## Matching a target degree of spin polarisation near the Fermi level within a set of crystals that contain vanadium

Which of 9 crystals that contain vanadium has a degree of spin polarisation near the Fermi level of 9.6 %, within 2.0 %? The degree of spin polarisation near the Fermi level is calculated with PBEsol in GPAW 26.7.0 for one candidate at a time. All crystal structures come from a prior relaxation with PBE+D3(BJ). Candidates and their known mean atomic mass:

| candidate | mean atomic mass (u) |
|---|---|
| VWSe2S2 (P3m1) | 76.14 |
| VMoS4 (P-6m2) | 45.86 |
| LiVBrN (P-6m2) | 37.95 |
| VWS4 (P-6m2) | 60.50 |
| VMoSe3S (P3m1) | 69.31 |
| ZrVSe2S2 (P-3m1) | 60.70 |
| VCrS4 (P-6m2) | 38.53 |
| HfVSe4 (C2/m) | 90.89 |
| VSnSe2S2 (P3m1) | 65.29 |

Guide for the choice: in earlier results on crystals that contain vanadium, those with a higher mean atomic mass mostly had a higher degree of spin polarisation near the Fermi level.

Candidate 1, VWS4: degree of spin polarisation near the Fermi level 22.7 %. Above target. VMoS4, whose mean atomic mass is lower at 45.86 u, gives 22.9 %. The value for VMoS4 departs from the target, against expectation from mean atomic mass. Other factors matter. The search continues. A candidate with a lower mean atomic mass should bring the value down. The next one is LiVBrN, whose mean atomic mass is 37.95 u, and it gives 9.5 %. With a target of 9.6 %, this crystal meets the criterion, and no further crystals are needed.